To find the biaxial strain in the (0001) plane that gives VN (NiAs type) a Fermi velocity of 3.2 ×10⁵ m/s (within 0.1 ×10⁵ m/s), I ran VASP with r2SCAN at several settings. We can only run it at -3, -2, -1 and 0 %.

The starting point was 0 %, which gave 2.6 ×10⁵ m/s. My first run was at an end of the range. The value came out too low. That leaves settings on one side only, so I moved to -1 %. It gives 2.8 ×10⁵ m/s. A straight line through the last two runs reaches the target at about -3.0 %. The nearest available setting is -3 %. It gave 3.2 ×10⁵ m/s. This lies within the tolerance of the target. The search took three runs.